The question addressed is which of 12 crystals of space group R3m reaches a band gap of 4.97 eV, within 0.20 eV. The band gap is obtained candidate by candidate from G0W0@PBE calculations in VASP. The calculations were performed on structures that had been relaxed with PBEsol beforehand.

The following table gives the known mean atomic mass for every candidate.

| candidate | mean atomic mass (u) |
|---|---|
| AlBSbAs | 59 |
| MgPbTeSe | 110 |
| MgHgTe2 | 120 |
| HfTiPb2O6 | 74 |
| ZrHfGe2O6 | 51 |
| Ge2TeS | 76 |
| Ti2Ni2SiGe | 52 |
| AlBAs2 | 47 |
| KCNO | 20 |
| Sc2Ni2SnTe | 76 |
| AlGaO3 | 29 |
| Tl3SbO3 | 112 |

The choice of candidates is guided by earlier results for crystals of space group R3m, in which a higher mean atomic mass mostly accompanies a smaller band gap.

The search begins with AlBSbAs, which gives 1.22 eV.

This is too low, so a crystal with a lower mean atomic mass is taken next. The choice is KCNO, with a mean atomic mass of 20 u, and it gives 7.50 eV.

Drawing a straight line through the two most recent results, one expects the target at a mean atomic mass of roughly 36 u. Among those left, AlGaO3 (29 u) is nearest, and its result is 5.05 eV.

This result matches the target within the tolerance, so the crystal is the one being looked for. The search required three runs.